**On the share of Y replaced by Sc required for a prescribed formation energy of Y3AlGaN5 (Cm)**

At which share of Y replaced by Sc does the formation energy of Y3AlGaN5 (Cm) attain -1.4105 eV/atom, within a tolerance of 0.0100 eV/atom? This question is addressed by PBEsol calculations in Quantum ESPRESSO. The available runs are restricted to settings of 0, 33.3, 66.7 and 100 %.

An initial calculation at 33.3 % yields -1.3414 eV/atom. The first value is above the target, and a single point cannot show the trend. A run at 0 % therefore follows, giving -1.2869 eV/atom. A linear estimate from the last two runs gives about 76 %. The nearest setting that can be used is 66.7 %, yielding -1.4144 eV/atom. This falls within the tolerance, and the search is accordingly concluded.